### Finding the thickness of a film with (11-20) faces at which RuO3 (P6_322) reaches a given mean nearest-neighbour distance

In this exercise we look for the thickness of a film with (11-20) faces at which RuO3 (P6_322) has a mean nearest-neighbour distance of 1.808 Å, within 0.004 Å. The calculations are done with r2SCAN in the unnamed plane-wave code. In this exercise the calculations can be carried out only at the settings 4.7, 7.1, 9.4 and 11.8 Å, so the answer must be chosen from among these values.

At 11.8 Å, the starting point, the result is 1.820 Å. The first run sat at the very edge of the available settings, and its value came out too high. That leaves only one direction in which to move, so the next run uses 9.4 Å. The result is 1.807 Å. The result is within the tolerance of the target, so we stop here, having made two runs.